This section searches 10 films that contain antimony for one whose ionisation energy equals 4.829 eV, allowing a deviation of 0.020 eV. Each candidate is calculated separately in VASP with r2SCAN. The calculations were performed on crystal structures that had first been relaxed with PBE. Previous calculations have established the band gap of each candidate. The table below presents these values.

| candidate | crystal structure | film | band gap (eV) |
|---|---|---|---|
| AlInSbP(11-20) | P3m1 | 6.5 Å | 1.0 |
| PtSb2(001) | Pa-3 | 6.5 Å | 0.2 |
| In2SbAs(11-20) | P3m1 | 9.0 Å | 1.2 |
| Ga5Sb2As2P(100) | Imm2 | 4.2 Å | 1.6 |
| NaSbSeS(11-20) | R3m | 10.2 Å | 1.3 |
| GaIn3Sb4(010) | Cm | 6.9 Å | 0.4 |
| AlGa2SbAs2(010) | Cm | 8.4 Å | 1.2 |
| Sn2Sb2Se5(010) | Cm | 8.9 Å | 0.2 |
| In2SbP(110) | – | 9 Å, P at the surface | 0.7 |
| AlIn2SbAs2(11-20) | P3m1 | 8.7 Å | 1.3 |

For films that contain antimony, previous results suggest that the band gap and the ionisation energy tend to rise together: those with a larger band gap mostly have a higher ionisation energy. This serves as a guide in the present search.

1. The search begins with AlIn2SbAs2(11-20), for which the calculation gives 5.160 eV.
2. To lower the result, a candidate with a smaller band gap is selected, namely In2SbP(110) (0.7 eV). It yields 5.077 eV.
3. This value is too high, so a crystal with a smaller band gap is considered next: PtSb2(001), whose band gap is 0.2 eV. It gives 4.786 eV.
4. Since the result falls short of the target, the next candidate is chosen with a larger band gap. This is GaIn3Sb4(010), with a band gap of 0.4 eV, and its calculation yields 4.816 eV.

With this result, the crystal sought has been found, the target of 4.829 eV having been met after four runs.